The question here is which of 14 crystals of space group Cm has a mean nearest-neighbour distance of 1.9855 Å, within 0.0300 Å. We calculate the mean nearest-neighbour distance for one candidate at a time, using PBEsol in the unnamed code. Below are the candidates together with their known mean atomic mass.

```
candidate    mean atomic mass (u)
Co7PtSiGe7                     72
Mg5Se2S3                       38
Zn4Cd3SnO8                     53
NiCu2Ir                        95
MgCd5S6                        65
NbN                            53
Ni5Pd2IrSi8                    58
In2SiGeO7                      40
HfSnO4                         60
TaWSi2Ge2                      94
InAlN2                         42
SiGe6Sn4C                      79
Ti3VO8                         27
Cd8Te6SeS                     111
```

Among crystals of space group Cm, a higher mean atomic mass mostly goes with a larger mean nearest-neighbour distance, according to earlier results. This guided which candidate to try next. Our first candidate, NbN, gives a mean nearest-neighbour distance of 2.0857 Å. To bring the value down, we take InAlN2, which has a lower mean atomic mass (42 u). This gives 1.9572 Å. This is the crystal we were looking for, so the search ends here.